LDA calculations in FLEUR, one candidate at a time, seek an effective hole mass of 4.643 mₑ (within 0.060 mₑ) among 15 crystals of three elements. The crystal structures were relaxed beforehand with PBE. Earlier calculations give the following values of band gap for the candidates:

```json
[
  {"candidate": "Sr4P2O (I4/mmm)", "band gap (eV)": 1.119},
  {"candidate": "LuNbO4 (P-4m2)", "band gap (eV)": 1.363},
  {"candidate": "TiSiC2 (P3m1)", "band gap (eV)": 1.021},
  {"candidate": "MgZnTe2 (P-4m2)", "band gap (eV)": 1.270},
  {"candidate": "Mg3Te2Se (P3m1)", "band gap (eV)": 1.615},
  {"candidate": "LiSbO2 (R-3m)", "band gap (eV)": 0.531},
  {"candidate": "NaLi3H4 (Pmmm)", "band gap (eV)": 2.985},
  {"candidate": "BaSr3S4 (Pm-3m)", "band gap (eV)": 2.169},
  {"candidate": "Mg2GeO4 (P-3m1)", "band gap (eV)": 3.205},
  {"candidate": "PbTiO3 (cubic perovskite)", "band gap (eV)": 1.594},
  {"candidate": "InBN2 (P3m1)", "band gap (eV)": 0.823},
  {"candidate": "ZnCdTe2 (P-4m2)", "band gap (eV)": 0.480},
  {"candidate": "ScAl3N4 (P-43m)", "band gap (eV)": 3.148},
  {"candidate": "Zn3HgS4 (P3m1)", "band gap (eV)": 0.574},
  {"candidate": "Mg3HgS4 (P3m1)", "band gap (eV)": 1.074}
]
```

In earlier results for crystals of three elements, the effective hole mass is mostly larger where the band gap is larger. Candidates are chosen accordingly. Starting with ZnCdTe2 gives 0.112 mₑ. Too low. Next is ScAl3N4, whose band gap is larger at 3.148 eV, giving 1.873 mₑ. The result is too low, so Mg2GeO4 follows, with a larger band gap of 3.205 eV. It yields 4.602 mₑ. With the result inside the tolerance of the target, this crystal is the one sought. The search took three runs.